Question: which pressure gives SiC (zinc blende) a density of 3.305 g/cm³, within 0.007 g/cm³? It is answered by runs with LAK in VASP 6.6.1. The setting must be one of 0, 2.5, 5, 7.5 and 10 GPa, as no other runs are possible.

The first run, at 0 GPa, gives 3.200 g/cm³. The value so far is too low. Since pressure raises the density, the next setting is 2.5 GPa, which gives 3.236 g/cm³. Drawing a straight line through the last two results puts the target at about 7.3 GPa, so 7.5 GPa is run next and gives 3.304 g/cm³. Here the result meets the target of 3.305 g/cm³ within the tolerance, and the search is finished.